The task is to find, among 15 crystals of four elements, a crystal whose density is 8.120 g/cm³, within 0.200 g/cm³. Each candidate is calculated in turn with SevenNet-l3i5 as implemented in SevenNet. The following table gives the mean atomic mass, which is known for all candidates.

\begin{tabular}{lrr}
\hline
candidate & structure & mean atomic mass (u) \\
\hline
ScAlGa2O6 & Cm & 30.74 \\
ZrHfSn2O6 & P4/mmm & 60.31 \\
La2MgSiO6 & R-3 & 42.62 \\
Li4YTaO6 & C2 & 32.80 \\
BaSn2PbS6 & P4/mmm & 77.43 \\
GaCuHg2S4 & I-42m & 82.84 \\
Al4CoRhRu2 & P4/mmm & 58.99 \\
ZrHf2NbO8 & C222 & 55.76 \\
Co2WTeO8 & P2 & 46.44 \\
MgAl4SnO8 & C2/m & 27.07 \\
Hf2Ta3MnSb2 & Pm & 149.79 \\
ZrSnPb2O6 & R3m & 72.03 \\
AlNiWMo & F-43m & 91.37 \\
PbSbAsO6 & P-31c & 55.54 \\
Tl3AsSe2S & Cm & 125.44 \\
\hline
\end{tabular}

Earlier results for crystals of four elements show a tendency for the density to be higher when the mean atomic mass is higher. This is used to guide the selection.

1. Starting with ScAlGa2O6, we obtain a density of 4.523 g/cm³.
2. This is too low, so a crystal with a higher mean atomic mass comes next: AlNiWMo, whose mean atomic mass is 91.37 u. It gives 10.554 g/cm³.
3. From the last two results, a linear estimate suggests a mean atomic mass of about 66.90 u. We therefore calculate ZrSnPb2O6, whose mean atomic mass of 72.03 u is the closest left, and obtain 8.070 g/cm³.

The search thus ends with this crystal, which meets the target within the tolerance.